Search over 13 crystals that contain sodium for a band gap of 0.93 eV, within 0.20 eV. Method: HSE06. Program: VASP. One candidate per run. The calculations use structures relaxed beforehand with PBE. The table lists the mean atomic mass of all candidates, known beforehand.

```
candidate    structure  mean atomic mass (u)
NaMn2InTe4       I-42m                 94.76
Na3BiSe3         P2_13                 73.55
Na2PtO6            R-3                 37.45
K2NaLiAu4S4       Imm2                 85.35
RbNaSn2I6       P4/mmm                110.73
NaLi3TiSe4       P-43m                 45.28
NaYbSe2           R-3m                 88.50
NaAuBr3           C2/m                 91.93
Na6BiAs          P-6m2                 52.73
NaLaPI          P4/mmm                 79.94
RbNaMg2F6       P4/mmm                 27.11
Na4VAlO6          F222                 22.16
Na2Li4CdCl8     I4/mmm                 31.32
```

For crystals that contain sodium, earlier results indicate that the band gap is mostly smaller where the mean atomic mass is higher. The search uses this to decide which candidate to try.

1. Starting with NaLi3TiSe4 gives a band gap of 3.18 eV.
2. This is too high. The next candidate is Na3BiSe3, whose mean atomic mass is higher, at 73.55 u. It gives 2.55 eV.
3. Above the target. A higher mean atomic mass is needed, so NaMn2InTe4 comes next, with 94.76 u. Its result is 2.42 eV.
4. The result is above the target. RbNaSn2I6 has a higher mean atomic mass (110.73 u) and is tried next. It gives 0.95 eV.

That matches 0.93 eV. Search done after four runs.